At what share of Al replaced by In does the lattice parameter a of AlN (rock salt) reach 4.6569 Å, to within 0.0300 Å? We answer this with calculations using PBEsol in Quantum ESPRESSO 7.5. The calculations can be carried out only at the following settings: 0, 25, 50, 75 and 100 %.

Starting at 25 %, the result is 4.2505 Å. The result falls short of the target, and one run gives no sense of direction, so the next trial is at 50 %. It returns 4.4053 Å. From a linear estimate, about 91 % should hit the target. The closest available setting is 100 %, and its result is 4.6404 Å. This meets the target of 4.6569 Å within the tolerance, and the search ends after three runs.

For reference, the following table gathers every run made in this exercise, in the order performed.

| share replaced (%) | a (Å) |
|---|---|
| 25 | 4.2505 |
| 50 | 4.4053 |
| 100 | 4.6404 |